Calculations with PBEsol in Quantum ESPRESSO 7.5 were used to determine at which biaxial strain in the (11-20) plane the Young's modulus of ZnSiN2 (R3m) comes to 221.6 GPa, within 2.0 GPa. Runs are available at 0, +1.5, +3 and +4.5 % and at no other settings, which means the setting in question can only be one of these.

The search begins at +4.5 %, where the result is 203.6 GPa. With the first run placed at an extreme setting and its result too low, the remaining choices all lay on one side of it. The search therefore continued with +1.5 %, and the result there was 233.0 GPa. Drawing a straight line through the two most recent points puts the target at roughly +2.7 %, and the run at +3 %, the nearest available setting, yields 221.6 GPa. That is close enough to 221.6 GPa to fall within the tolerance, and no further runs were needed.